Using VASP 6.6.1 with PBEsol, we looked for the biaxial strain in the (10-10) plane at which Si3N4 (P6_3/m) attains a mean nearest-neighbour distance of 1.7172 Å, accepting results within 0.0009 Å. Runs are available at -2.4, -1.6, -0.8 and 0 % and at no other settings.

Beginning at 0 %, we find 1.7366 Å. The value so far is too high. Since stretching a crystal usually moves its atoms apart, the next run moved to −0.8 %, which gave 1.7310 Å.

From a straight line through the last pair of results, the target should be reached near −2.77 %. The nearest setting available to us is −2.4 %, and it yields 1.7176 Å. This is close enough to 1.7172 Å to satisfy the tolerance, and the search stops at this point.

The table below lists all of the runs described above, in the order in which they were carried out.

| strain (%) | mean nearest-neighbour distance (Å) |
|---|---|
| 0 | 1.7366 |
| −0.8 | 1.7310 |
| −2.4 | 1.7176 |